Question: at which strain along [111] under uniaxial stress does the maximum zone-centre phonon frequency without LO shift of Si (diamond) reach 512.88 cm⁻¹, within 1.00 cm⁻¹? Calculations with RPBE in SIESTA answer it. Runs are possible only at the following settings: -3, -2, -1 and 0 %.

The first run, at 0 %, gives 511.06 cm⁻¹. Since the first run sat at one end of the range and came out too low, only the settings on the opposite side are left. -1 % is next and gives 516.22 cm⁻¹. The search ends without a match. Between -1 % and 0 % the result passes through 512.88 cm⁻¹, but neither run falls within the tolerance. 0 % comes closest with 511.06 cm⁻¹, and a straight line between the two results suggests about -0.4 %.